**Tuning the elastic constant C33 of PbTiO3 (P4mm) through the pressure**

The elastic constant C33 of PbTiO3 (P4mm) depends on the pressure. We look for the pressure that gives 211.17 GPa, within 10.00 GPa. For this we run PET-OMAD-S calculations in UPET. Settings in between cannot be run. The allowed settings are 0, 5, 10 and 20 GPa.

We begin with 0 GPa. This gives 48.49 GPa.
The first run was made at an extreme setting. Its result was too low. That leaves only the settings on one side. The next choice is 5 GPa, which gives 142.16 GPa.
The last two runs give a linear estimate of about 8.7 GPa. The nearest available setting is 10 GPa. There we get 214.61 GPa.
This result matches 211.17 GPa within the tolerance. So the search is complete.